We are looking for a crystal among 10 crystals that contain titanium whose transverse speed of sound is 2.8 km/s to within 0.1 km/s. The transverse speed of sound is calculated for one candidate after another, using PET-OMat-S in UPET. The following table gives, for each candidate, the volume per atom found in earlier calculations.

| candidate | structure | volume per atom (Å³) |
|---|---|---|
| Ti3Co4Cu | R-3m | 12.5 |
| TiPt6Si2 | P-6 | 15.2 |
| MgTi2CoO6 | R3 | 10.6 |
| LaTiGa4 | P6/mmm | 19.6 |
| Ti2CrN3 | P-3m1 | 9.3 |
| Ti2ZnNiO6 | R3 | 10.5 |
| TiMoC | I4_1md | 12.9 |
| TiTaAl2 | Pmmm | 16.5 |
| LaTiBi2O6 | R3 | 15.2 |
| Ti2TaNi3Ge3 | Amm2 | 14.1 |

Among crystals that contain titanium, earlier results show that the transverse speed of sound is mostly lower when the volume per atom is larger. This guided which candidate we tried.

The first candidate is Ti2CrN3, and its transverse speed of sound comes out as 4.8 km/s.

That is too high. The next candidate should have a larger volume per atom, so we choose TiPt6Si2, with 15.2 Å³, and obtain 1.7 km/s.

Drawing a straight line through the last two results, we expect the target near a volume per atom of 13.1 Å³. The closest remaining candidate is TiMoC (12.9 Å³), which yields 2.8 km/s.

This crystal is therefore the one we set out to find, with 2.8 km/s as the target, and no further candidates needed checking.